I looked for the pressure that brings the lattice parameter c of Sc2ZnSnO6 (P-6m2) to 11.343 Å, within 0.010 Å, using PET-OMat-S in UPET 0.3.1 and trying one setting after another. The settings open to us are 0, 2, 4 and 8 GPa, and no other values can be run.

I started at 0 GPa and got 11.597 Å. The value so far was too high, and since pressure usually shortens the lattice parameters, the next setting had to lie on the side that corrects this. I chose 4 GPa, which gave 11.466 Å. On a straight line through the previous two points the target falls at about 7.8 GPa. Taking the nearest setting, 8 GPa, gave 11.350 Å. Since this lies within the tolerance, the search was complete after three runs.